For KHgAs (P6_3/mmc), the share of As replaced by Sn was sought at which the distance to the site's neighbours equalled 2.779 Å to within 0.007 Å. The distance to the site's neighbours was calculated with PET-OMat-S+D3(BJ) using UPET 0.3.1. Runs were possible only at the following settings: 0, 5.56, 12.5 and 25 %.

Starting at 5.56 %, the calculation gave a value of 2.717 Å. Being too low, the result called for a second run, since one run alone did not indicate the direction. At 12.5 %, the value was 2.719 Å. The last step had gone in the right direction but not far enough, so the next run was made further on, at 25 %. It gave 2.779 Å. This value satisfied the tolerance set for the target, and the search finished after three runs in total.